Screening crystals that contain niobium for a target density of states near the Fermi level

Which of 12 crystals that contain niobium has a density of states near the Fermi level of 1.025 states/eV per atom, within 0.020 states/eV per atom? We calculate the density of states near the Fermi level one candidate at a time with rev-vdW-DF2 in CP2K. Before the calculations, the structures were relaxed using r2SCAN. For all candidates, the mean atomic mass is known in advance:

```
candidate,structure,mean atomic mass (u)
Ta2Nb3C2N3,Amm2,70.67
TiTaNb2N4,P3m1,58.83
ZrNbSiGe,Pmmm,71.21
HfTaNbC3,Imm2,81.40
ZrNbCN,R3m,52.54
NbRh,Pmma,97.91
ZrTaNb2N4,P3m1,64.25
Ti3NbMoN5,I4mm,40.25
NbPtRu2,P4/mmm,122.53
HfNbSiC,R3m,77.87
NbO2,I4_1/amd,41.63
Zr3Nb3C4,P3m1,60.04
```

Among crystals that contain niobium, a higher mean atomic mass has mostly gone with a higher density of states near the Fermi level in earlier results. We use this to pick candidates.

1. Starting with Zr3Nb3C4, we obtain a density of states near the Fermi level of 0.643 states/eV per atom.
2. The result is below the target. Next is NbRh, with a higher mean atomic mass of 97.91 u, giving 1.017 states/eV per atom.

This is the crystal we were after, which completes the search.